### Crystals of space group C2/m: looking for a suitable effective hole mass

Among 11 crystals of space group C2/m, the aim was to find one whose effective hole mass is 1.9 mₑ, give or take 0.1 mₑ. Each candidate was calculated in turn with mBJ, using VASP 6.6.1. I should mention that the crystal structures were relaxed beforehand with r2SCAN, not with the method used here. Earlier calculations already give us the band gap for every candidate, listed here:

```
candidate,band gap (eV)
Y3Sc4N7,1.01
ScTaPb2O6,3.43
Y6Sc4GaInN12,1.43
Ge3SnO8,3.16
Sc4AlInN6,1.92
ZrGe3O8,3.76
LuYSi2O7,6.88
Sc2AlGa2N5,2.19
Cd2Pb3Se5,1.15
TaFePb2O6,1.67
In2Ge2O7,4.32
```

Within crystals of space group C2/m, earlier results point to a larger effective hole mass for those with a larger band gap in most cases, so I used that as a guide.

1. The search began with Y3Sc4N7, giving 0.4 mₑ.
2. Since the result is below the target, I picked ScTaPb2O6, whose band gap is larger, at 3.43 eV. It came out at 0.8 mₑ.
3. Too low, so I moved to a crystal with a larger band gap, namely In2Ge2O7 (4.32 eV), which gave 2.0 mₑ.

This crystal fits the target, so no further candidates needed checking.